Which of 9 crystals of space group Cm that contain phosphorus has a bulk modulus of 52 GPa, within 1 GPa? We calculate the bulk modulus one candidate at a time with PET-MAD-S 1.6 in UPET 0.3.1. Here is the formation energy of each candidate, as found in earlier calculations.

```
candidate  formation energy (eV/atom)
GaIn5P6                       −0.3877
GaB3P4                        −0.3357
AlGaIn3P5                     −0.4587
Al3GaSb3P                     −0.3091
Ga5SbAs3P                     −0.3954
In5SbAs3P                     −0.3348
Al5SbAs3P                     −0.5407
In2SbP                        −0.2681
Sc3GaP4                       −0.9519
```

Among crystals of space group Cm that contain phosphorus, a higher formation energy has mostly gone with a lower bulk modulus in earlier results, which helps us decide what to try.

The first candidate is In5SbAs3P, with a bulk modulus of 55 GPa.

With the result above the target, the next choice is Al3GaSb3P, which has a higher formation energy of −0.3091 eV/atom. Its result is 56 GPa.

This time the rule of thumb fails: Al3GaSb3P takes us further from the target, which shows that the formation energy alone does not decide the outcome. We continue. Since the result is above the target, we pick a crystal with a higher formation energy, namely In2SbP (−0.2681 eV/atom). It gives 53 GPa.

With this result within the tolerance, we have found our crystal after three runs in total.